Task: among 13 crystals that contain indium, locate one whose band gap lies within 0.1 eV of 1.6 eV. Each candidate gets its own r2SCAN calculation in the unnamed plane-wave code. For each candidate, the volume per atom is already known from earlier calculations. The table collects these values.

```
candidate       structure  volume per atom (Å³)
Ba3Ca3InBiO2        P-4m2                  28.1
ZnAlInO4              R3m                  11.2
InPt5As            P4/mmm                  16.4
Ba4Mg2In2SiGe3       Fmm2                  31.3
YGaIn2N4               Cm                  15.1
In2Pb3O6           I4/mmm                  16.0
In2CuAu2Sb            R3m                  22.3
In4Te5S                Cm                  36.0
In7Au4Sn            P-43m                  23.8
AlGa2In3P6           P31m                  23.0
AlGa2In3As3P3        P31m                  24.2
In6SbAs3P2           P3m1                  28.6
InF3                 R-3c                  14.8
```

The choice follows a trend from earlier results: in crystals that contain indium, the volume per atom and band gap mostly move in opposite directions, so a larger volume per atom points to a smaller band gap. Starting candidate In2CuAu2Sb. Result: 0.0 eV. Below target, so a smaller volume per atom is next: InF3 (14.8 Å³) gives 5.1 eV. Above target, so a larger volume per atom is next: In2Pb3O6 (16.0 Å³) gives 1.6 eV. That settles it. This crystal is the one sought, found after three runs.